# Crystals of the CsCl type: screening by Fermi velocity

For 14 crystals of the CsCl type, the question is which one has a Fermi velocity of 14.2 ×10⁵ m/s within 0.4 ×10⁵ m/s. Runs use r2SCAN with the unnamed code, one crystal at a time. Structures used here come from an earlier relaxation with PBEsol. The mean atomic mass is already known for each candidate:

```json
[
  {"candidate": "LaZn", "mean atomic mass (u)": 102},
  {"candidate": "TiGa", "mean atomic mass (u)": 59},
  {"candidate": "InGe", "mean atomic mass (u)": 94},
  {"candidate": "TiMo", "mean atomic mass (u)": 72},
  {"candidate": "InSb", "mean atomic mass (u)": 118},
  {"candidate": "CoRu", "mean atomic mass (u)": 80},
  {"candidate": "NiPd", "mean atomic mass (u)": 83},
  {"candidate": "ZnCu", "mean atomic mass (u)": 64},
  {"candidate": "TiAl", "mean atomic mass (u)": 37},
  {"candidate": "InSn", "mean atomic mass (u)": 117},
  {"candidate": "CoPt", "mean atomic mass (u)": 127},
  {"candidate": "InRh", "mean atomic mass (u)": 109},
  {"candidate": "ScPt", "mean atomic mass (u)": 120},
  {"candidate": "AlFe", "mean atomic mass (u)": 41}
]
```

Earlier results for crystals of the CsCl type show that those with a higher mean atomic mass mostly have a higher Fermi velocity. This trend guides the choice of candidates, and it applies only to crystals of the CsCl type. The first candidate is TiAl, with a Fermi velocity of 3.2 ×10⁵ m/s. The next candidate, InSn, has a higher mean atomic mass of 117 u and gives 14.0 ×10⁵ m/s. The search stops here, since this crystal meets the target. Total: two runs.